### Selecting one of the crystals that contain vanadium by its maximum atomic spin moment

Which of 9 crystals that contain vanadium reaches a maximum atomic spin moment of 2.89 μB, within 0.05 μB? To answer this, I computed the maximum atomic spin moment of one candidate at a time with WC in SIESTA. I took the crystal structures from earlier relaxations performed with r2SCAN.

The following table gives the previously calculated density of states near the Fermi level for each candidate.

```
candidate,DOS within 0.2 eV of the Fermi level (states/eV per atom)
TiVO3 (cubic perovskite),0.76
V2Zn5Pt (C222),0.76
RbV2SbO6 (I-42m),0.39
V2Zn5Al (C222),0.53
VO2 (rutile),0.49
V3Pd3Pt2Ge2 (P3m1),1.25
VCdO3 (I4/mcm),0.43
NbVO4 (Cmmm),0.66
V2Zn5In (C222),0.46
```

Among crystals that contain vanadium, a higher density of states near the Fermi level has in earlier calculations mostly gone together with a larger maximum atomic spin moment, and I relied on this to choose the next candidate.

The search opened with V2Zn5Al, which yielded 2.15 μB. This is too low, so I turned to a crystal with a higher density of states near the Fermi level: TiVO3, whose density of states near the Fermi level is 0.76 states/eV per atom. It gave 2.89 μB. The crystal thus meets the criterion, and the search was complete after two runs.